The task is to pick from 10 crystals of two elements the one whose volume per atom comes within 0.600 Å³ of 9.939 Å³. Calculations with vdW-DF3-opt2 in Quantum ESPRESSO are run for one candidate at a time.

The mean atomic mass is already known for every candidate and is listed in the table below.

| candidate | mean atomic mass (u) |
|---|---|
| CaSe (rock salt) | 59.5 |
| AgSn4 (Ccce) | 116.5 |
| Cu2O (Pn-3m) | 47.7 |
| ZnO (rock salt) | 40.7 |
| GaN (zinc blende) | 41.9 |
| TiS2 (rutile) | 37.3 |
| C5Cl4 (P2_1/c) | 22.4 |
| HfTe2 (CdI2 type) | 144.6 |
| BP (rock salt) | 20.9 |
| LiPd (CsCl type) | 56.7 |

Earlier results for crystals of two elements show that those with a higher mean atomic mass mostly have a larger volume per atom, and we use this to guide the choice among the candidates.

1. Beginning with Cu2O, we find 12.855 Å³.
2. We are above the target and therefore move to a lower mean atomic mass. For TiS2, at 37.3 u, we find 19.306 Å³.
3. With TiS2 the value moved the wrong way, which shows that the mean atomic mass is not the only thing that matters. We carry on. Since the result is too high, we choose BP, whose mean atomic mass of 20.9 u is lower. The calculation gives 10.157 Å³.

So the answer is BP, with 10.157 Å³, found after three runs.